**Results of the density search over crystals that contain ruthenium**

Here is the search for a density of 5.1 g/cm³, within 0.2 g/cm³, among 8 crystals that contain ruthenium. Each candidate was calculated in turn with PET-OMat-S in UPET.

The mean atomic mass was already known for every candidate, as listed below.

```
candidate             mean atomic mass (u)
RuP2 (Pnnm)                             54
Co2NiRu (P3m1)                          69
Ti2IrRuSi4 (Pm)                         63
Al4Ni3Ru (Im-3m)                        48
Co3RuSi8 (C2/m)                         42
Al8CoPtRh4Ru2 (I4mm)                    68
Ni3Ru (Pmmn)                            69
Al5CoNi2Ru (Pmm2)                       46
```

Among crystals that contain ruthenium, a higher mean atomic mass has mostly gone with a higher density in earlier results. That steered which candidate I picked next. Al8CoPtRh4Ru2 came first and gave 8.4 g/cm³. Since the result was too high, I moved to a crystal with a lower mean atomic mass, Al4Ni3Ru (48 u), and got 6.4 g/cm³. That is too high, so the next candidate needed a lower mean atomic mass: Co3RuSi8, with 42 u. It gave 5.1 g/cm³. That matches the target of 5.1 g/cm³, so the search among the crystals ended here after three runs.